Here is the question. At which biaxial strain in the (0001) plane does the density of W2Mo2TeSe7 (P3m1) reach 8.19 g/cm³, within 0.01 g/cm³? We answer it with SevenNet-0+D3(BJ) calculations in SevenNet. The catch is that runs exist for 0, +1, +2 and +3 % and for nothing in between.

At 0 %, the first run gives 8.28 g/cm³.

Right now we are too high. From physics, stretching a crystal usually lowers its density. So the next run should use +2 %. That run gives 8.08 g/cm³.

From a straight line through the last two runs, the target sits at roughly +0.9 %. Running at +1 %, the closest option, gives 8.18 g/cm³.

That is close enough to the target. The search took three runs.